**Finding the share of Co replaced by Ni at which Co5Cu (Cm) reaches a given Debye temperature**

The problem is to find the share of Co replaced by Ni at which the Debye temperature of Co5Cu (Cm) reaches 416 K, within 2 K. Calculations with EAM in LAMMPS are used to answer it. Calculations are available only at the following settings: 0, 20, 60, 80 and 100 %.

The calculation at 0 %, our starting point, gives 406 K. The first run was placed at one end of the range of settings, and its result came out too low. Only settings on one side are left to try, so the search moves to 20 %, which gives 411 K. The change was in the right sense but too small. The next run is therefore made further on, at 60 %, and gives 419 K. No available setting meets the target of 416 K. It lies between the results for the neighbouring settings 20 % and 60 %, but both fall outside the tolerance. The nearest result is that for 60 %, namely 419 K, and linear interpolation places the target at about 45 %.